The question was at which biaxial strain in the (0001) plane the minimum direct gap of Se (P3_121) reached 0.54 eV, within 0.01 eV. I answered it with calculations using PBE+D3 in Quantum ESPRESSO. The calculations could only be run at -2.4, -1.6, -0.8 and 0 %.

The starting point was 0 %, and the run there gave 0.61 eV. The result from the first run, made at an end setting, was too high. Because no setting existed past that end, the search could only continue in one direction, and -0.8 % gave 0.54 eV. So the answer was -0.8 %, where the value came out at 0.54 eV. In total the search needed two runs.